At which share of Ga replaced by Al does the estimated Vickers hardness of Ga3BP3N (Amm2) come to 7.2 GPa, within 0.1 GPa? This is determined from MACE-MPA-0 calculations carried out in MACE. Calculations can be carried out only at 0, 33.3, 66.7 and 100 %.

The first run, at 66.7 %, gives 6.2 GPa. This is too low, and a single run does not show in which direction to move. A second run is therefore made at 0 %, giving 5.5 GPa.

The value moved away from the target. Reversing direction, the run at 100 % gives 7.3 GPa. The target, 7.2 GPa, is thus reached within the tolerance after three runs.